Of 13 crystals of three elements, one is sought whose elastic constant C13 is 143 GPa, within 7 GPa. Runs use PET-OMAD-S in UPET, one candidate after another.

From earlier calculations, the candidates have the following values of volume per atom.

<table>
<tr><th>candidate</th><th>volume per atom (Å³)</th></tr>
<tr><td>TaCo2Ir (P4/mmm)</td><td>12.677</td></tr>
<tr><td>Li2PdH4 (I4/mmm)</td><td>8.960</td></tr>
<tr><td>VMo3N4 (P-6m2)</td><td>9.505</td></tr>
<tr><td>Al7SbAs6 (R3m)</td><td>23.707</td></tr>
<tr><td>TiPdGe (P4/nmm)</td><td>15.429</td></tr>
<tr><td>CsInS2 (R-3m)</td><td>26.168</td></tr>
<tr><td>SrCd2Sb2 (P-3m1)</td><td>29.553</td></tr>
<tr><td>V6BiN2 (P312)</td><td>13.353</td></tr>
<tr><td>GaIn2P3 (I-4m2)</td><td>23.569</td></tr>
<tr><td>MgTiSe3 (R-3)</td><td>21.644</td></tr>
<tr><td>K3I2Br (P4/mmm)</td><td>35.364</td></tr>
<tr><td>Pb3SeS2 (I4/mmm)</td><td>26.645</td></tr>
<tr><td>CaLiSn (P6_3/mmc)</td><td>25.448</td></tr>
</table>

Among crystals of three elements, a larger volume per atom has mostly gone with a lower elastic constant C13 in earlier results. The search uses this as a guide, within crystals of three elements.

The first candidate is CaLiSn, with an elastic constant C13 of 2 GPa. The result falls short. Choosing a smaller volume per atom leads to VMo3N4 (9.505 Å³), which gives 232 GPa. A straight line through the last two results puts the target at a volume per atom of about 15.674 Å³. Of those left, TiPdGe comes nearest (15.429 Å³) and gives 96 GPa. Joining the last two points with a straight line gives a volume per atom near 13.382 Å³. V6BiN2, with 13.353 Å³, is nearest among the rest and gives 147 GPa. This is the crystal in question, and the search ends.